# Finding the pressure that gives HfTi2GeO8 (P422) a chosen density

For HfTi2GeO8 (P422), the density should reach 6.80 g/cm³, within 0.03 g/cm³. The task is to find the pressure at which this happens. Each run is a PET-OMat-S calculation in UPET. We were limited to runs at 0, 5, 10, 15 and 20 GPa.

At 0 GPa, the first run gives 6.49 g/cm³. So far the result is too low. Since pressure raises the density, the next setting should be 10 GPa. The run with 10 GPa gives 6.78 g/cm³. This value is close enough to 6.80 g/cm³. No further runs are needed.